For Pd4SiGe3 (P2_1/m), the share of Pd replaced by Ni is varied until the density is within 0.05 g/cm³ of 8.62 g/cm³. All runs use PET-OMat-S in UPET. Calculations are available only at 0, 25, 62.5, 75 and 100 %.

The first run, at 75 %, gives 7.81 g/cm³. Below target, direction unknown. Next run at 25 %: 8.35 g/cm³.

A straight line through the last two runs reaches the target at about 0 %. The nearest available setting is 0 %, which gives 8.59 g/cm³. This value meets the target within the tolerance, and the search is finished after three runs.